We determine the biaxial strain in the (0001) plane at which C (R-3m) has a density of 2.39 g/cm³. The tolerance is 0.01 g/cm³. Calculations use LDA as implemented in VASP 6.6.1. Calculations are available only at -2.4, -1.2, 0, +1.2 and +2.4 %.

Our first run uses 0 % and returns 2.26 g/cm³. The result to date is too low. The next step follows from the fact that stretching a crystal usually lowers its density. Setting -2.4 % gives 2.39 g/cm³. This agrees with the target within the tolerance, and the search ends.